The aim is to find the biaxial strain in the (010) plane at which the band gap of K2HBrO (P2_1/m) reaches 4.14 eV, within 0.01 eV. This is determined from r2SCAN+rVV10 calculations in VASP. Before the present calculations, each structure was relaxed with PBEsol. The available settings are limited to -1.6, -0.8, 0, +0.8 and +1.6 %.

Starting at 0 %, the result is 4.21 eV. The result lies above the target. With only one run the trend is unknown, so +0.8 % is tried next and gives 4.17 eV.

A linear estimate based on the last two runs gives roughly +1.40 %. The next run uses +1.6 %, nearest to that, and yields 4.14 eV. This is within the tolerance, and the search ends here.